The biaxial strain in the (001) plane at which Ta2O5 (Cmmm) reaches a target in-plane stress

The question is which biaxial strain in the (001) plane gives Ta2O5 (Cmmm) an in-plane stress of 4.717 GPa, within 1.000 GPa. It is answered by calculations with PBEsol, carried out in the unnamed code. Calculations are available only at the following settings: -1.6, -0.8, +0.8 and +1.6 %.

A first calculation at -1.6 % gives -10.445 GPa.

The next run uses +0.8 % and gives 4.533 GPa. This choice follows from the value so far being too low, since more stretching needs more tensile stress.

This is within the tolerance, and the search ends after two runs.